Target mean nearest-neighbour distance of HfTiPtSe6 (P3m1): scan over biaxial strain in the (0001) plane

Calculations with PBE+D3(BJ) in GPAW were run for HfTiPtSe6 (P3m1) to find the biaxial strain in the (0001) plane giving a mean nearest-neighbour distance of 2.580 Å, within 0.002 Å. The available settings were 0, +1.5, +3 and +4.5 %, and no runs were made at other values.

The search began with a run at +1.5 % and a result of 2.591 Å. So far the value had been too high. It is established that stretching a crystal usually moves its atoms apart, so 0 % was chosen for the next run, and it gave 2.580 Å. With this result inside the tolerance, the search was complete after two runs.